### Reaching a target volume per atom in CoMo15 (Pm-3m) by varying the strain along [111] under uniaxial stress

Which strain along [111] under uniaxial stress gives CoMo15 (Pm-3m) a volume per atom of 15.551 Å³, within 0.007 Å³? We find out by calculation with EAM in LAMMPS 22 Jul 2025. Only the settings -0.75, 0, +0.75 and +1.5 % are open to us.

At 0 %, the first run yields 15.464 Å³. At this point the value is too low. A known fact helps here: stretching a crystal usually gives it more volume. It points the search toward +1.5 %. The value for +1.5 % is 15.553 Å³. This meets the target within the tolerance. The search took two runs. Interpolation gives about +1.466 % as the setting for exactly 15.551 Å³.